Among 13 crystals that contain indium, a crystal with a bulk modulus of 163.48 GPa within 5.00 GPa is sought. The candidates are calculated one after another with PBEsol in VASP. Values of the volume per atom are available from earlier calculations for all candidates and are collected in the table below.

| candidate | structure | volume per atom (Å³) |
|---|---|---|
| Al2InN3 | P3m1 | 12.1 |
| In2B3N5 | Imm2 | 8.9 |
| GaInAs2 | P4/mmm | 20.9 |
| In4SbN3 | P-43m | 19.4 |
| GaIn3As2P2 | Amm2 | 25.4 |
| InNi | CsCl type | 14.9 |
| GaIn3Sb2P2 | Amm2 | 28.3 |
| In2BAs2P | I-4m2 | 21.9 |
| InN | NiAs type | 12.9 |
| InNi2Sb | Heusler | 15.6 |
| Al2GaIn3N6 | P3m1 | 13.1 |
| TiIn3N4 | Pm-3m | 12.0 |
| Ga2In2SbAs2P | Pm | 26.0 |

For crystals that contain indium, it is known from earlier results that the bulk modulus is mostly lower where the volume per atom is larger. This relation served as a guide in the search.

For Al2InN3, the first crystal calculated, the bulk modulus comes out as 173.13 GPa.

To lower the result, a crystal with a larger volume per atom is selected: Al2GaIn3N6 (13.1 Å³). Its calculation yields 159.37 GPa.

The target of 163.48 GPa is reached within the tolerance, and the search was completed after two runs with this crystal.